**Biaxial strain in its plane and the band gap of AlI3 (single layer)**

The aim is to find the biaxial strain in its plane for which AlI3 (single layer) has a band gap of 2.500 eV, to within 0.004 eV. Calculations with PBE, carried out in GPAW, serve this purpose. Results can be obtained at 0, +1, +2 and +3 %, and at no other settings.

An initial calculation at 0 % yields 2.412 eV. The search began at the edge of the range of settings, where the computed value proved too low. All remaining candidates lie on a single side, and among them +2 % is examined next, with a result of 2.486 eV. The direction of the last step was correct, but its size was insufficient, so a run at +3 %, beyond the previous setting, follows. It gives 2.498 eV. The result is therefore close enough to the target of 2.500 eV, and the search ends after three runs.